One candidate at a time, HSE06 runs in the unnamed code look for a crystal among 11 crystals that contain tungsten with a formation energy of -2.4582 eV/atom, within 0.0300 eV/atom. Earlier calculations give the mean nearest-neighbour distance of each candidate:

```
candidate  structure  mean nearest-neighbour distance (Å)
HfTaWC3         Imm2                                2.214
CdWS4         I4_1/a                                2.252
TaNb2W5       I4/mmm                                2.773
Zr3WSi2         Fmm2                                2.680
Al2W5Mo        P-4m2                                2.547
AlWO4           Cmmm                                1.895
WMoS6           P4/n                                2.137
W3As4         I4/mmm                                2.609
NiW             Pmma                                2.580
AlWN2           P3m1                                1.888
V2W3C5         P-6m2                                2.141
```

Since a larger mean nearest-neighbour distance has mostly meant a higher formation energy for crystals that contain tungsten in earlier results, the next candidate is picked by its mean nearest-neighbour distance. Zr3WSi2 comes first. Its formation energy is -0.6538 eV/atom. To come down, the next choice is AlWO4, whose mean nearest-neighbour distance of 1.895 Å is smaller. It gives -2.4579 eV/atom. This is the crystal that was wanted, and the search ends.